Which of 11 crystals of space group P-4m2 that contain tungsten has a density of 18.4 g/cm³, within 0.5 g/cm³? To answer this, the density is computed for each candidate in turn, with r2SCAN in VASP.

The table below lists each candidate together with its mean atomic mass, which is already known.

```
candidate,mean atomic mass (u)
W7Mo,172.9
HfVW2O8,60.4
TaW7,183.5
ReW7,184.1
TiV3W8,139.3
Hf3WO8,70.6
Co3Ni3PtW,91.5
WSnS4,71.8
Pt2WMo5,131.7
WMo3N2,83.3
HfWS4,81.8
```

The choice was guided by a trend found in earlier results for crystals of space group P-4m2 that contain tungsten: where the mean atomic mass is higher, the density is mostly higher as well.

The search begins with W7Mo, which gives 17.7 g/cm³. Since the result is too low, TaW7 is chosen next for its higher mean atomic mass of 183.5 u. Its calculated value is 18.6 g/cm³. As the result lies within the tolerance, the search ended with this crystal.